# Searching among crystals of space group P3m1 for a chosen elastic constant C12

Our question is which of 10 crystals of space group P3m1 has an elastic constant C12 of 28.96 GPa, allowing a tolerance of 2.00 GPa. We calculate the elastic constant C12 with PBE in SIESTA, one candidate after another.

Before we start, it helps to look at what earlier calculations tell us. The following table gives the mean nearest-neighbour distance for each candidate.

```
candidate  mean nearest-neighbour distance (Å)
BaInAs                                    3.03
GaAlP2                                    2.39
GaAlSb2                                   2.70
CdGeN2                                    1.96
GaAlAs2                                   2.50
Al3Sb2As                                  2.60
MgZnNF                                    1.98
MgCdNF                                    2.09
YScAlN3                                   2.23
MgHgNF                                    2.05
```

To choose among the candidates, we rely on earlier results for crystals of space group P3m1. In those, a larger mean nearest-neighbour distance has mostly been accompanied by a lower elastic constant C12.

The first candidate is Al3Sb2As, and the calculation gives an elastic constant C12 of 32.48 GPa. Since the result is too high, the next candidate should have a larger mean nearest-neighbour distance. GaAlSb2, at 2.70 Å, gives 29.41 GPa. With this result we have found the crystal we were after, and no further calculations are needed. In total, the search for 28.96 GPa took two runs.